The question was which of 11 films that contain aluminium came to an ionisation energy of 5.18 eV, within 0.07 eV. Candidates were calculated one after the other with PBE in Quantum ESPRESSO. For each candidate the band gap had been calculated before. The table gives these values.

| candidate | crystal structure | film | band gap (eV) |
|---|---|---|---|
| TaAlO4(001) | P2/c | 9.9 Å | 3.005 |
| AlGa3BP5(100) | – | 9 Å, B at the surface | 0.884 |
| Al4GeO8(001) | C2/m | 15.2 Å | 1.883 |
| AlBiO3(11-20) | R3c | 5.4 Å | 2.447 |
| Ga3AlN4(010) | Cm | 8.0 Å | 1.841 |
| ScAlGaN3(001) | – | 13 Å, Ga at the surface | 0.426 |
| ScAlO3(001) | C2/m | 11.5 Å | 3.374 |
| Al3Ga2Sb5(11-20) | R3m | 8.8 Å | 0.741 |
| Al2GaInP4(010) | Cm | 4.0 Å | 2.090 |
| AlInCu2O4(010) | C2/m | 6.2 Å | 0.429 |
| Al2GaAs2N(100) | Imm2 | 7.6 Å | 1.339 |

Earlier results for films that contain aluminium showed that those with a larger band gap mostly had a higher ionisation energy. This guided the choice of candidates.

The first crystal calculated was Al3Ga2Sb5(11-20), with a result of 4.72 eV.

Since the value was too low, the next candidate needed a larger band gap. Al2GaAs2N(100), at 1.339 eV, was run and gave 5.21 eV.

That matched the target of 5.18 eV within the tolerance, and the search among crystals stopped here.